We search for the biaxial strain in the (001) plane that brings the density of Nb2AsP (Imm2) to 7.469 g/cm³ ± 0.008 g/cm³, using PBEsol in VASP. Only -2.25, -1.5, -0.75 and 0 % can be used as settings for the runs.

The first run, at -1.5 %, gives 7.524 g/cm³. The search moves to 0 %, because the value is too high and stretching a crystal usually lowers its density. The result there is 7.415 g/cm³.

A straight line through the last two results puts the target near -0.74 %. We run the nearest available setting, -0.75 %, and get 7.470 g/cm³. This is within the tolerance, so the search ends after three runs.